Our goal is a mean nearest-neighbour distance of 2.210 Å for InN (wurtzite), within 0.020 Å, and the setting we can change is the share of N replaced by P. We find it by running r2SCAN calculations in VASP. To answer this, we work with a short list of settings: 0, 25, 50, 87.5 and 100 %. No other settings can be used for the runs.

Our first calculation is at 0 %, and the result is 2.163 Å. A value that is too low at an extreme setting narrows the search a good deal: only the settings on one side are left. Following this, we move on to 25 %. The calculation gives 2.223 Å. That result lies within the tolerance, and we can stop here. The search took two runs.